# Picking one of the crystals that contain tin by its effective hole mass

This section searches 13 crystals that contain tin for one with an effective hole mass of 0.64 mₑ. A deviation of 0.04 mₑ is allowed. Each candidate is calculated separately with rev-vdW-DF2 in VASP. We begin with known values. The following table gives the minimum direct gap of each candidate from earlier calculations.

| candidate | minimum direct gap (eV) |
|---|---|
| SnPb2O3 (P2_1/m) | 1.8 |
| Hf2SnS6 (C2/m) | 1.3 |
| SiSnC2 (P-6m2) | 0.7 |
| Sn4Se5S3 (Cm) | 0.7 |
| ZrHfSn2S8 (Pm) | 1.2 |
| Sn2SbS2I3 (Cmc2_1) | 0.7 |
| Sn2SeS (Pmc2_1) | 0.8 |
| Sn2H2Se (C2/m) | 1.0 |
| ZrSn4Se2S8 (P3m1) | 1.0 |
| SnI2 (Pnma) | 1.9 |
| Ge5Sn3TeSe7 (Pm) | 0.6 |
| BaSnO2 (P4/nmm) | 2.3 |
| Sn8TeSe7 (Cm) | 0.7 |

Earlier results for crystals that contain tin show a trend. Those with a larger minimum direct gap mostly have a larger effective hole mass. We use this to guide the choice.

The first crystal to be calculated is BaSnO2. It gives 1.76 mₑ. The last result is above the target. So I looked for a smaller minimum direct gap. Sn2SeS has a minimum direct gap of 0.8 eV and gives 0.46 mₑ. This is too low. The next choice is Sn2H2Se, which has a larger minimum direct gap of 1.0 eV. Its result is 0.28 mₑ. With Sn2H2Se, the search moved in the wrong direction. This goes against the rule of thumb. Other things besides the minimum direct gap must matter. The next step follows. Since the value is too low, the search moves to a larger minimum direct gap. The next candidate is Hf2SnS6, with 1.3 eV. It gives 0.65 mₑ. This crystal meets the target. No further candidates need to be checked.